# Selecting among crystals of space group R-3m that contain sulfur by band gap

We screened 13 crystals of space group R-3m that contain sulfur for a band gap of 1.50 eV, within 0.10 eV, by calculating one candidate at a time with LDA in GPAW. The formation energy of each candidate, known from earlier calculations, is listed below.

| candidate | formation energy (eV/atom) |
|---|---|
| CsLaS2 | -2.010 |
| TaS2 | -1.211 |
| Pb2SeS | -0.568 |
| BaSnS2 | -1.312 |
| CsBiS2 | -0.905 |
| SiSn3S8 | -0.552 |
| ZnHgS2 | -0.380 |
| KLaS2 | -2.025 |
| RbScS2 | -1.910 |
| CsYS2 | -2.036 |
| BS | -0.522 |
| CdHgS2 | -0.382 |
| RbLaS2 | -2.008 |

Among crystals of space group R-3m that contain sulfur, a higher formation energy had mostly gone with a smaller band gap in earlier results, and this was used to select the next candidate.

The first candidate was SiSn3S8, with a calculated band gap of 0.58 eV. Since the value fell short of the target, the next candidate was chosen with a lower formation energy. The calculation for TaS2 (-1.211 eV/atom) yielded 0.00 eV. Against the expected tendency, TaS2 gave a value further from the target. The formation energy was therefore not the only factor, and the search went on. As the result was too low, CsYS2 followed, with a lower formation energy of -2.036 eV/atom. It gave 1.81 eV. Drawing a straight line through the last two results gave an estimated formation energy of about -1.895 eV/atom. The closest remaining candidate was RbScS2, with -1.910 eV/atom, which gave 1.46 eV. This value fell within the tolerance, so the crystal was accepted and the search was concluded.